The question is at which pressure the density of VSnS4 (Cmmm) reaches 4.13 g/cm³, within 0.01 g/cm³. Calculations with PBEsol in GPAW answer it. No runs can be made at settings other than 0, 0.5, 1, 1.5 and 2 GPa.

The first run is made at 0 GPa. It gives 4.08 g/cm³. The current value is too low. It is known that pressure raises the density. The next setting is chosen on that basis. The run uses 0.5 GPa. It gives 4.10 g/cm³. The target is still ahead in the same direction. The run at 1 GPa gives 4.13 g/cm³. This lies within the tolerance. The search ends after three runs.